The question is which of 16 films with (100) faces that contain tin has a work function of 4.4 eV, within 0.1 eV. The work function is calculated for one candidate at a time with PBE in VASP 6.6.1. For reference, mean nearest-neighbour distance is listed below for all candidates, taken from calculations made earlier.

| candidate | crystal structure | film | mean nearest-neighbour distance (Å) |
|---|---|---|---|
| LaCu2Sn2(100) | P4/nmm | 4.5 Å | 2.725 |
| Sn(100) | I4_1/amd | 11.9 Å | 3.008 |
| BaSn(100) | Cmcm | 8.1 Å | 3.290 |
| SnBi(100) | – | 9 Å, Sn at the surface | 3.121 |
| SnSb(100) | I-4m2 | 15.1 Å | 3.082 |
| CuAg2Sn(100) | Pmn2_1 | 7.1 Å | 2.837 |
| Ge2SnBi3(100) | – | 9 Å, Ge at the surface | 3.077 |
| NiCu2Sn(100) | Ama2 | 8.6 Å | 2.589 |
| Sn3Se2O4(100) | – | 7 Å, Se at the surface | 2.195 |
| Cu2AgSn(100) | Ama2 | 6.7 Å | 2.685 |
| GeSn(100) | – | 11 Å, Sn at the surface | 2.755 |
| InAg3Sn2(100) | – | 7 Å, Sn at the surface | 2.944 |
| IrSnO4(100) | Cmmm | 10.0 Å | 1.999 |
| SnSiO4(100) | C2 | 5.0 Å | 1.743 |
| Na2Fe2SnAs(100) | – | 8 Å, Sn at the surface | 2.577 |
| Ni3Sn(100) | Pmmn | 8.5 Å | 2.557 |

For films with (100) faces that contain tin, earlier results indicate that the work function is mostly smaller when the mean nearest-neighbour distance is larger. This trend was applied when selecting candidates.

A first calculation for SnSb(100) yields 4.2 eV. The result is below the target. Sn(100), whose mean nearest-neighbour distance is smaller (3.008 Å), is calculated next, and 4.0 eV is obtained. The result for Sn(100) moved away from the target, against the rule of thumb, so the mean nearest-neighbour distance is not all that counts. The search is continued. With the result below the target, CuAg2Sn(100) is calculated next, as its mean nearest-neighbour distance of 2.837 Å is smaller. This yields 4.4 eV. The target of 4.4 eV is met within the tolerance, so this crystal is the one that was looked for.